# Selecting crystals of three elements by their formation energy: a worked example

We search 13 crystals of three elements for one with a formation energy of -0.87 eV/atom, within 0.10 eV/atom. One candidate at a time is calculated with r2SCAN in the unnamed plane-wave code. From earlier calculations, the mean nearest-neighbour distance of every candidate is already known:

```
candidate  structure  mean nearest-neighbour distance (Å)
AlBP2           P3m1                                 2.09
TaNbN2            Pc                                 2.21
Hf4NbN5         R-3m                                 2.24
LiTaO3        P4/mbm                                 2.05
Sn2Bi2O7       Fd-3m                                 2.13
La3NbO7         Pnma                                 2.16
Ti5V3O16          P1                                 1.84
LiGaO2      P6_3/mmc                                 1.82
Si9GeSn2        Fmm2                                 2.40
ScTaC2          R-3m                                 2.25
InPt5Si       P4/mmm                                 2.55
Ti3AlGe        Pm-3m                                 2.52
In2Cu3Ag        P3m1                                 2.65
```

Among crystals of three elements, a larger mean nearest-neighbour distance mostly goes with a higher formation energy, as earlier results show. We use this to choose among the candidates. First, TaNbN2 is calculated. The result is a formation energy of -1.30 eV/atom. This is too low, so the next candidate should have a larger mean nearest-neighbour distance. We take ScTaC2, whose mean nearest-neighbour distance is 2.25 Å. It gives -0.89 eV/atom. The result lies within the tolerance around the target, which makes this crystal the answer to the search.